# Matching a desired band gap within crystals of space group Amm2

This study searches 10 crystals of space group Amm2 for a band gap of 1.5 eV within 0.1 eV. Each candidate is evaluated in turn with G0W0@PBE as implemented in VASP 6.6.1. All structures had been optimised with PBEsol before the present calculations. Known values of the mean atomic mass for all candidates are summarised as follows.

\begin{tabular}{lr}
\hline
candidate & mean atomic mass (u) \\
\hline
K2TaNbO6 & 44.8 \\
ZrTiPb2S6 & 74.6 \\
Ca2ZrTiO6 & 31.5 \\
AlGa2InP4 & 50.6 \\
Ga4As3P & 66.8 \\
Sr2HfTiO6 & 49.8 \\
Al2In2SbP3 & 62.3 \\
Al4AsP3 & 34.5 \\
MgZn3O4 & 35.6 \\
KLaTi2O6 & 37.0 \\
\hline
\end{tabular}

In the case of crystals of space group Amm2, earlier work shows that a higher mean atomic mass is largely associated with a smaller band gap, and the search is steered accordingly.

For the first candidate, ZrTiPb2S6, the calculated band gap is 1.3 eV. As this falls short of the target, a crystal with a lower mean atomic mass is chosen next: Ga4As3P, with 66.8 u, which gives 1.6 eV. The result agrees with 1.5 eV within the tolerance, so this crystal is the one sought.